Calculations with PBEsol in VASP 6.6.1 tell us at which strain along [0001] under uniaxial stress the mean nearest-neighbour distance of CrW3MoN5 (P3m1) equals 2.1309 Å within 0.0005 Å. The available runs use -1, -0.5, 0, +0.5 and +1 %, and nothing lies in between.

The search begins at +1 %, which gives 2.1380 Å.

The current result is too high. Since stretching a crystal usually moves its atoms apart, the next run moves to +0.5 %, which gives 2.1355 Å.

The last two runs, joined by a straight line, point to about -0.42 %. At -0.5 %, the nearest available setting, we find 2.1309 Å.

The result falls within the tolerance, which completes the search.